The aim here is to find the biaxial strain in the (11-20) plane that gives Mg2SeS (R-3m) a minimum optical phonon frequency of 131.6 cm⁻¹, within 0.5 cm⁻¹. I ran the calculations with PET-OMat-S in UPET 0.3.1. The settings are limited to -2.4, -1.2, 0, +1.2 and +2.4 %, so any run has to use one of them.

At 0 %, the first run gave 128.2 cm⁻¹. The value is too low, and one run alone does not show the direction. A second run at -2.4 % gave 131.6 cm⁻¹. Since this lies within the tolerance, no further runs were needed. The search took two runs in total.